Which of 11 crystals of space group Cm has a transverse speed of sound of 4.011 km/s, within 0.090 km/s? To find out, we calculate the transverse speed of sound with PET-OMAD-S in UPET for one candidate after another.

Earlier calculations give the volume per atom for every candidate, as shown in the following table.

```
candidate,volume per atom (Å³)
Cd4TeSe3,29.605
AlIn4As4P,26.433
Zn3CdTeSe2S,24.254
Li2Ga2Se3S,22.013
AlB3N4,7.013
AlGa3SbAs3,24.159
TaNbSb2,20.722
Zn3Cd5Te8,31.780
Ba2AlGaSi2H2,20.170
Ga3InN4,12.377
Al2Ga2InAs5,23.802
```

The choice is guided by what earlier results show for crystals of space group Cm: where the volume per atom is larger, the transverse speed of sound is mostly lower.

1. Starting with AlGa3SbAs3, we obtain 2.641 km/s.
2. The value lies below the target. The next candidate, Ba2AlGaSi2H2, has a smaller volume per atom of 20.170 Å³ and yields 2.876 km/s.
3. Too low. Moving to a smaller volume per atom, the search takes Ga3InN4, at 12.377 Å³, which returns 3.565 km/s.
4. A straight line through the two latest results meets the target at a volume per atom of about 7.332 Å³, so the next candidate is AlB3N4, at 7.013 Å³. It yields 7.890 km/s.

No candidate was found. Going by the results collected and the rule used to choose candidates, a crystal that meets the target would have a volume per atom between 7.013 Å³ and 12.377 Å³. None of the candidates still untried falls there. The best result, 3.565 km/s, belongs to Ga3InN4.